Our goal here: a volume per atom of 14.69 Å³ for Pd (fcc), within 0.01 Å³, by choosing the right biaxial strain in the plane normal to [001]. All runs are done with PBEsol in the unnamed plane-wave code. You can pick from -1.76, -1.34, -0.92, 0 and +2.47 %, and no other settings are possible for the runs.

At 0 %, our first calculation gives 14.55 Å³. A value that is too low has to be corrected, and because stretching a crystal usually gives it more volume, the correction means going to +2.47 %. That run gives 14.70 Å³. That is close enough to 14.69 Å³, and the search ends after two runs.